How the biaxial strain in the (0001) plane is chosen to give Si3GeSn4 (R3m) a wanted density

The task is to find the biaxial strain in the (0001) plane at which Si3GeSn4 (R3m) has a density of 4.65 g/cm³, within 0.01 g/cm³. For this, calculations are made with GFN1-xTB in tblite. Calculations can be run only at the following settings: -1, -0.5, 0, +0.5 and +1 %.

A value of 4.71 g/cm³ is found in the first run, which is made at 0 %. The result obtained so far is too high. This can be corrected by using the fact that stretching a crystal usually lowers its density. On that basis +1 % is chosen, giving 4.65 g/cm³. The target is therefore met within the tolerance, and the search ends here after two runs.